Log: volume per atom of NaMg14V (P-6m2) as a function of biaxial strain in the (0001) plane

Question for this entry: at which biaxial strain in the (0001) plane does the volume per atom of NaMg14V (P-6m2) come to 22.00 Å³ (within 0.04 Å³)? I answer it with PBEsol runs in VASP 6.6.1. The settings open to me are -0.8, 0, +0.8 and +1.6 %, and nothing else.

I started at 0 % and got 22.27 Å³. Result is too high. From physics, stretching a crystal usually gives it more volume. Next I ran -0.8 %, and it gave 22.02 Å³. Good enough: the result is within tolerance, and I made two runs in total.